The search concerned 10 crystals that contain zirconium. A refractive index of 2.59, with a tolerance of 0.09, was to be found, and the candidates were calculated one at a time at the PBEsol level with VASP 6.6.1.

The candidates are listed below together with their minimum direct gap, taken from earlier calculations.

<table>
<tr><th>candidate</th><th>structure</th><th>minimum direct gap (eV)</th></tr>
<tr><td>ZrTiCo2P2</td><td>P-4m2</td><td>1.50</td></tr>
<tr><td>ZrCoBi</td><td>half-Heusler</td><td>1.73</td></tr>
<tr><td>ZrHfO4</td><td>P-42_1m</td><td>3.75</td></tr>
<tr><td>ZrHfO4</td><td>R-3m</td><td>3.62</td></tr>
<tr><td>ZrHfGe2O8</td><td>P2</td><td>3.14</td></tr>
<tr><td>PbZrO3</td><td>R3m</td><td>3.01</td></tr>
<tr><td>Ba2ZrHfO6</td><td>Fm-3m</td><td>3.28</td></tr>
<tr><td>Ca2ZrTiO6</td><td>P4mm</td><td>3.03</td></tr>
<tr><td>Sr6ZrO8</td><td>Fm-3m</td><td>3.79</td></tr>
<tr><td>ZrHfTiPb3O9</td><td>P3m1</td><td>2.79</td></tr>
</table>

Earlier results for crystals that contain zirconium show that those with a larger minimum direct gap mostly have a lower refractive index. This is used to guide the choice of candidates.

The calculations began with PbZrO3, whose refractive index came out as 2.45. The value falls short of the target. Accordingly, ZrHfTiPb3O9, whose minimum direct gap is smaller at 2.79 eV, was calculated next and yielded 2.57. This crystal meets the tolerance and is recorded as the result of the search, which required two runs.